At which biaxial strain in the (0001) plane does the density of states near the Fermi level of Re (hcp) reach 0.92 states/eV per atom? A deviation of 0.01 states/eV per atom is allowed. The runs use PBEsol in VASP 6.6.1. The settings at which a calculation may be performed are restricted to -2.4, -1.2, 0, +1.2 and +2.4 %.

The search begins at 0 %. There the value is 0.78 states/eV per atom. Too low so far. One point cannot show the trend. The next run is at +1.2 %, and it gives 0.85 states/eV per atom. Draw a straight line through the last two results. It meets the target near +2.4 %. The closest setting is +2.4 %, which gives 0.92 states/eV per atom. The target is 0.92 states/eV per atom, and this is within the tolerance. We stop here.